### Locating the share of Cd replaced by Mg at which CdI2 (single layer) reached the desired ionisation energy

We sought the share of Cd replaced by Mg at which CdI2 (single layer) had an ionisation energy of 6.791 eV, within 0.020 eV, and answered the question with PBE+D4 in CP2K 2026.2. The crystal structures had been relaxed beforehand with PBE. No settings other than 0, 25, 50, 75 and 100 % could be used for the runs.

The value obtained in the first run, at 50 %, was 6.513 eV. As the result lay below the target and the direction was not yet known, a second run was made at 0 %. This gave 6.453 eV. Since the last step had gone in the wrong direction, 75 %, on the other side, was taken next. It gave 6.614 eV. Since the last step had moved toward the target without reaching it, the search went on to 100 %. This gave 6.785 eV. This lay within the tolerance of the target, and the search ended there after four runs.